**Finding one of the crystals of space group C2/m that contain copper with the wanted transverse speed of sound**

Using EAM in LAMMPS, we searched among 11 crystals of space group C2/m that contain copper for one whose transverse speed of sound is 3.3 km/s, allowing a deviation of 0.1 km/s, and calculated the candidates one by one. Below, each candidate appears with its mean atomic mass, which was available from the outset.

<table>
<tr><th>candidate</th><th>mean atomic mass (u)</th></tr>
<tr><td>NiCu4</td><td>62.58</td></tr>
<tr><td>Cu6Ag</td><td>69.88</td></tr>
<tr><td>NiCu6</td><td>62.85</td></tr>
<tr><td>CoNiCu</td><td>60.39</td></tr>
<tr><td>CuAgPd2</td><td>96.06</td></tr>
<tr><td>CoNi2Cu</td><td>59.97</td></tr>
<tr><td>CoCu</td><td>61.24</td></tr>
<tr><td>NiCu2Pt</td><td>95.22</td></tr>
<tr><td>Ti2CuMo9</td><td>85.24</td></tr>
<tr><td>Al5Cu</td><td>33.08</td></tr>
<tr><td>CoCuAg2</td><td>84.55</td></tr>
</table>

Earlier results for crystals of space group C2/m that contain copper show that those with a higher mean atomic mass mostly have a lower transverse speed of sound, and this was used to guide the choice of candidates.

The search opened with CoCuAg2, which gave 2.1 km/s.

The result was too low. We therefore chose a candidate with a lower mean atomic mass, Al5Cu with 33.08 u, and obtained 3.2 km/s.

That matches the target of 3.3 km/s, and the search was complete.